### Search over biaxial strain in the (0001) plane for the in-plane stress of AlBP2 (P3m1)

AlBP2 (P3m1): vary biaxial strain in the (0001) plane until the in-plane stress is 4.45 GPa (tolerance 0.50 GPa). Calculated with PBEsol using VASP. Runs are available only at -2, -1, +1 and +2 %.

First run at -2 % gives -5.08 GPa. The result is too low, and more stretching needs more tensile stress. That points to -1 %, which was run next and gives -2.44 GPa. From a linear fit to the last two runs, target near +1.6 %. Closest setting +2 % gives 4.37 GPa. This is within the tolerance around the target of 4.45 GPa, so the search ends here after three runs.